Calculations with PBEsol in Quantum ESPRESSO, carried out for one candidate at a time, are used to find which of 8 crystals that contain calcium has an electronic permittivity of 3.42 within 0.08. Before these calculations, the structures had been relaxed using PBE.

The table below lists the band gap of each candidate, taken from earlier calculations.

```
candidate                   band gap (eV)
CaCN2 (R-3m)                          3.4
CaTiO3 (Amm2)                         2.3
CaF2 (fluorite)                       6.9
CsCaBrCl2 (P4/mmm)                    4.7
CsCaBr3 (cubic perovskite)            4.2
CaCl2 (Pnnm)                          5.2
CaZrO3 (cubic perovskite)             3.2
CsCaCl3 (cubic perovskite)            5.1
```

The choice of candidates rests on a trend seen in earlier results for crystals that contain calcium, where a larger band gap mostly comes with a lower electronic permittivity.

1. Calculated first, CaZrO3 has an electronic permittivity of 4.70.
2. Since the result is too high, CsCaBrCl2 is chosen next for its larger band gap (4.7 eV). Its calculation yields 2.84.
3. A linear estimate from the last two results puts the target near a band gap of 4.2 eV. The nearest remaining candidate is CsCaBr3, at 4.2 eV, which yields 3.02.
4. By a linear estimate, the target corresponds to a band gap of about 3.1 eV. CaCN2, whose band gap of 3.4 eV is nearest among the remaining candidates, yields 3.39.

With its result inside the tolerance, this crystal is the one sought, and no further candidates are examined.